**Search for the pressure at which CuSbSeO (R3m) reaches a target density**

The density of CuSbSeO (R3m) is to reach 6.507 g/cm³, within 0.030 g/cm³, by choice of the pressure. Runs use SevenNet-l3i5 in SevenNet. Calculations can be run at 0, 2, 4 and 8 GPa only.

A first run at 0 GPa yields 6.191 g/cm³. So far the result is too low, and because pressure raises the density, the search moves to 2 GPa: 6.364 g/cm³. Taking the last two runs as a straight line, the target falls at about 3.7 GPa. The closest setting available, 4 GPa, yields 6.519 g/cm³. That is close enough to the target, so the search stops here.